This search covers 13 crystals of space group R3m. The aim is a maximum zone-centre phonon frequency without LO shift of 355.6 cm⁻¹, with a tolerance of 20.0 cm⁻¹, and the maximum zone-centre phonon frequency without LO shift is computed with PET-OMAD-S in UPET for one candidate at a time. The candidates and their known mean atomic mass are listed in the table.

```
candidate	mean atomic mass (u)
HgSnTeSe	131.5
Nb3CN	60.9
In3BAs2P2	70.9
BeHg4Te4Se	140.1
Al3InAs4	61.9
Zn3Cd2TeS4	67.7
Cd2SbCl	95.5
Al2GaIn2As5	72.8
Zn4CdSeS4	58.1
Zr2Ti2CN3	41.5
B5Sb4As	61.6
Mg2Zn2Te3Se	80.1
CdHg4Te4Se	150.4
```

We let earlier results guide the search. For crystals of space group R3m, those with a higher mean atomic mass have mostly shown a lower maximum zone-centre phonon frequency without LO shift.

We started with Zr2Ti2CN3, which gives 639.3 cm⁻¹. Too high. We therefore moved to a higher mean atomic mass and took Cd2SbCl, with 95.5 u. It yields 188.1 cm⁻¹. Drawing a straight line through the last two results, we expect the target at a mean atomic mass of roughly 75.5 u. Al2GaIn2As5, with 72.8 u, is the nearest remaining candidate and gives 361.7 cm⁻¹. This crystal meets the target within the tolerance, so no further candidates were needed after three runs.